We searched 11 crystals of three elements for a bulk modulus of 34.68 GPa within 5.00 GPa, calculating one candidate at a time with MACE-MPA-0 in MACE 0.3.16.

Each candidate's volume per atom, from earlier calculations:

| candidate | volume per atom (Å³) |
|---|---|
| Y5GaN6 (P-6m2) | 16.488 |
| Fe2CoNi (P2/m) | 11.461 |
| Pt6SiGe2 (P-6) | 15.488 |
| Mg4CdTe5 (R3m) | 34.786 |
| LaAl3Pd2 (P6/mmm) | 19.035 |
| DyTaO4 (P2/c) | 12.600 |
| Al2B3As5 (C2) | 17.331 |
| CoIrRu (P3m1) | 13.273 |
| CaHfSi2 (Amm2) | 19.343 |
| Al7Cu4Ir (Pmmm) | 16.196 |
| YPdSn (half-Heusler) | 25.022 |

Among crystals of three elements, a larger volume per atom has mostly gone with a lower bulk modulus in earlier results. The choice follows this.

1. For LaAl3Pd2, the first candidate, the result is 91.62 GPa.
2. Above the target, hence YPdSn next, whose volume per atom of 25.022 Å³ is larger. Result: 65.61 GPa.
3. The last two results, joined by a straight line, suggest a volume per atom of roughly 32.141 Å³. The remaining candidate nearest to it, Mg4CdTe5 at 34.786 Å³, yields 34.12 GPa.

At 34.12 GPa, Mg4CdTe5 satisfies the target of 34.68 GPa after three runs.